Task: find the biaxial strain in the (100) plane at which the mean nearest-neighbour distance of Cd4TeSe3 (Cm) reaches 2.744 Å within 0.002 Å, using MACE-MPA-0 calculations in MACE. Runs are possible only at -1.2, 0, +1.2 and +2.4 %.

First, at +1.2 %, the result is 2.735 Å.
Because stretching a crystal usually moves its atoms apart, a value that is too low calls for +2.4 %. Result: 2.743 Å.
This lies within the tolerance. Done after two runs.